## Finding the biaxial strain in the (010) plane that gives NiRuGe2 (Pmn2_1) a chosen density

Calculations with PBEsol, run in VASP, can tell us at which biaxial strain in the (010) plane the density of NiRuGe2 (Pmn2_1) comes to 9.301 g/cm³, within a tolerance of 0.010 g/cm³. Only the following settings can be computed: -3, -2, -1 and 0 %.

The first run, at 0 %, gives 9.099 g/cm³. The value so far is too low. Since stretching a crystal usually lowers its density, the next setting to try is -2 %, on the side this points to. It gives 9.260 g/cm³. The last step went the right way but not far enough, so the next run is at -3 %, further on. It gives 9.327 g/cm³. Here the search comes up empty. The results for -3 % and -2 % lie on either side of 9.301 g/cm³, and there is no setting between them to try. Neither is within the tolerance, though -3 % is the closer one, with 9.327 g/cm³. Joining the two results with a straight line gives an estimate of about -2.6 %.